The question addressed is which biaxial strain in the (0001) plane gives TiMnO3 (R3c) a minimum direct gap of 1.18 eV to within 0.02 eV. The answer comes from a series of r2SCAN calculations in VASP. Structural relaxation was carried out earlier with PBEsol, and the relaxed structures served as input for these calculations. Calculations are limited to a fixed set of settings, namely -2.25, -1.5, -0.75 and 0 %.

A first calculation at 0 % yields 1.34 eV.

With the starting setting at the edge of what is available and its result above the target, the search can only proceed in one direction. It moves to -1.5 %, where the calculation returns 1.21 eV.

The last step moved the value in the right direction but not far enough, so the next run goes further, to -2.25 %, and gives 1.13 eV.

The search ends without a setting that satisfies the tolerance. Its best result comes from -1.5 %, at 1.21 eV. Since the target of 1.18 eV falls between the values for the adjacent settings -2.25 % and -1.5 %, a linear estimate between them puts the matching setting near -1.78 %.

The table below lists every run described above, in the order in which it was made.

```
strain (%)  minimum direct gap (eV)
0                              1.34
-1.5                           1.21
-2.25                          1.13
```